## Search among crystals that contain aluminium for a given minimum direct gap

The question is which of 11 crystals that contain aluminium reaches a minimum direct gap of 1.74 eV, within 0.10 eV. Each candidate is calculated in turn, with LDA in GPAW. These calculations start from structures relaxed with another method, PBEsol. The candidates, with their known mean atomic mass:

```
candidate                 mean atomic mass (u)
AlGaInP3 (Imm2)                             51
Al4SbAs2P (Pmm2)                            51
Al2O3 (R-3c)                                20
Al2GaInN4 (Pm)                              37
AlGa2N3 (R3)                                35
ScAlN2 (P2/m)                               25
Y2ScAl3N6 (P3m1)                            32
Al2GaIn2N5 (C2)                             42
Al6TeO12 (R-3)                              25
YAlO3 (cubic perovskite)                    33
Al2AsP (Pmn2_1)                             40
```

Among crystals that contain aluminium, a higher mean atomic mass mostly goes with a smaller minimum direct gap, according to earlier results. We use this to choose the next candidate.

Run 1 is for YAlO3. It gives 3.38 eV. This is too high. The next choice is Al2GaIn2N5, whose mean atomic mass is higher, at 42 u. It gives 1.53 eV. A straight line through the last two results puts the target at a mean atomic mass of about 41 u. Closest among those left is Al2AsP (40 u), which gives 1.60 eV. Too low. So the next candidate has a lower mean atomic mass. This is Al2GaInN4, at 37 u. Result: 1.72 eV. This is the crystal we were looking for. No further candidate is needed.